## Search among crystals that contain silicon for a given band gap

One candidate at a time, TASK calculations in GPAW 26.7.0 give the band gap of 10 crystals that contain silicon, until one reaches 3.26 eV within 0.20 eV. All structures had been relaxed with PBE before these calculations. Each candidate's mean atomic mass is already available, as listed below.

| candidate | mean atomic mass (u) |
|---|---|
| Si3Ge4Pb (Amm2) | 72.7 |
| Zr2TiSiO8 (Cmm2) | 32.2 |
| ZrHfSi2O8 (I-4m2) | 37.8 |
| Zr2HfSiO8 (P-4m2) | 43.1 |
| MgSiN2 (Pna2_1) | 20.1 |
| Ti4NiPt3Si4 (P-43m) | 79.0 |
| ZrPtSi (half-Heusler) | 104.8 |
| Si3SnO8 (C2/m) | 27.6 |
| Zr2HfSiO8 (I-4m2) | 43.1 |
| SiC (P6_3mc) | 20.0 |

For crystals that contain silicon, earlier results show that a higher mean atomic mass mostly goes with a smaller band gap, and the choice of candidates follows this.

The first candidate is Si3SnO8, with a band gap of 4.99 eV. Too high, so we move to a higher mean atomic mass: Zr2HfSiO8 (P-4m2), with 43.1 u, gives 3.37 eV. This crystal satisfies the target within tolerance and is the one sought.